## Which strain along [001] under uniaxial stress gives CsCaBr3 (cubic perovskite) the volume per atom we want?

Using r2SCAN in VASP 6.6.1, I look for the strain along [001] under uniaxial stress at which the volume per atom of CsCaBr3 (cubic perovskite) equals 37.143 Å³, within 0.020 Å³. Runs are available at -0.5, 0, +0.5 and +1 % and at no other setting.

I begin with 0 %, which yields 37.281 Å³. With the value too high, I look at what we know: stretching a crystal usually gives it more volume. This points me to −0.5 %, and that run gives 37.151 Å³. This is within the tolerance of the target, so I stop here after two runs.